# Identifying a crystal with a set effective electron mass among crystals that contain phosphorus

One at a time, 13 crystals that contain phosphorus are calculated with PBE+D3(BJ) in VASP until one gives an effective electron mass of 0.63 mₑ within 0.02 mₑ. The table below lists the minimum direct gap of each candidate, known from earlier calculations.

\begin{tabular}{lr}
\hline
candidate & minimum direct gap (eV) \\
\hline
SnPF (P3m1) & 0.900 \\
LiYPCl (R3m) & 2.292 \\
LiInP2O6 (C2) & 2.581 \\
AlB7P8 (Imm2) & 0.762 \\
ZrHfP2Cl2 (Pm) & 1.813 \\
CuBiPCl (P3m1) & 1.060 \\
AuAsP2Se7 (C2) & 0.717 \\
Al2B4P3N3 (Amm2) & 1.329 \\
LiPO3 (R3m) & 3.342 \\
AlPSe4 (I222) & 1.296 \\
Zn2PI (P3m1) & 0.814 \\
Al2AsPO8 (P222) & 3.598 \\
Au2PH2Cl (Pm) & 0.634 \\
\hline
\end{tabular}

For crystals that contain phosphorus, earlier results show that a larger minimum direct gap mostly goes with a larger effective electron mass. This trend guides the choice of the next candidate.

1. For LiPO3, the first candidate, the calculated effective electron mass is 0.71 mₑ.
2. Since the value is too high, LiInP2O6 is tried next, having a smaller minimum direct gap of 2.581 eV. It yields 0.67 mₑ.
3. From a straight line through the two latest points, the target lies near a minimum direct gap of 1.820 eV. We calculate ZrHfP2Cl2, at 1.813 eV, and obtain 1.00 mₑ.
4. Against expectation, ZrHfP2Cl2 moves the result away from the target, so more than minimum direct gap is at work. The search proceeds. Next is Au2PH2Cl, whose minimum direct gap of 0.634 eV is smaller. Its result is 0.24 mₑ.
5. The linear estimate for minimum direct gap is about 1.239 eV. Of the remaining candidates, AlPSe4 (1.296 eV) is nearest and returns 0.62 mₑ.

This identifies the crystal sought, which concludes the search.